Adjusting the share of O replaced by S to obtain a target formation energy for W2MoO9 (Cmmm)

The aim was to find the share of O replaced by S at which the formation energy of W2MoO9 (Cmmm) reached -0.9830 eV/atom within 0.0900 eV/atom. This was determined from PBEsol calculations in Quantum ESPRESSO 7.5. The grid of settings comprised 0, 33.3, 66.7, 88.9 and 100 % only.

A first calculation was made at 0 % and gave -2.0847 eV/atom. Since the result from the extreme setting used first was too low, all remaining candidates lay on one side of it. The run with 33.3 % followed and yielded -1.1882 eV/atom. Proceeding further in the same direction, to 88.9 %, gave -0.1144 eV/atom. Since the results at 33.3 % and 88.9 % bracketed the target, 66.7 % was chosen next and gave -0.7447 eV/atom. The search ended without a suitable setting. The results for the neighbouring settings 33.3 % and 66.7 % bracketed the target of -0.9830 eV/atom, yet both lay outside the tolerance. Of the two, 33.3 % came closest, giving -1.1882 eV/atom, and a straight line between them reached the target at roughly 49 %.